# Finding the share of Pt replaced by Au that gives Pt (fcc) a target bulk modulus

Which share of Pt replaced by Au gives Pt (fcc) a bulk modulus of 175 GPa, within 6 GPa? We address this with MACE-MPA-0 calculations in MACE. Calculations are available only at 0, 25, 50, 75 and 100 %.

At 100 %, the first calculation yields 135 GPa. Starting from the end of the range gives a value that falls short of the target. All remaining settings lie on one side. The next choice is 75 %, giving 159 GPa. A linear estimate places the target near 58 %. The closest available setting is 50 %. The run gives 175 GPa. The search is complete after three runs, as this result lies within the tolerance.